**Finding the pressure that gives Cu (fcc) a chosen volume per atom**

At which pressure does the volume per atom of Cu (fcc) reach 11.58 Å³, to within 0.02 Å³? Calculations with ADP in LAMMPS answer the question. The available runs cover 0, 1.5, 3 and 6 GPa and nothing in between.

We start at 0 GPa and obtain 11.81 Å³. It is known that pressure lowers the volume per atom. With the current value too high, the search moves to 1.5 GPa and obtains 11.69 Å³. A linear estimate from the last two results points to about 2.9 GPa. We run the nearest available setting, 3 GPa, and get 11.57 Å³. This result falls inside the tolerance, and the search stops here.